We look for the biaxial strain in the (001) plane that gives TaNb3N4 (Pmm2) a minimum optical phonon frequency of 152 cm⁻¹, to within 1 cm⁻¹. Each run is a PBEsol calculation in VASP. Each run must use one of the listed settings. These are 0, +1.5, +3 and +4.5 %.

Run one is at 0 %. It yields 181 cm⁻¹. Because the first run sat at the end of the range and came out too high, only one side can be searched. +1.5 % is tried next. It yields 172 cm⁻¹.

A straight line through the last two runs reaches the target near +4.8 %. The closest available setting is +4.5 %. It gives 152 cm⁻¹. It meets the tolerance. In total the search took three runs.

The table below lists every run described above, in the order in which it was made.

```
strain (%)	min. optical phonon at Γ (cm⁻¹)
0	181
1.5	172
4.5	152
```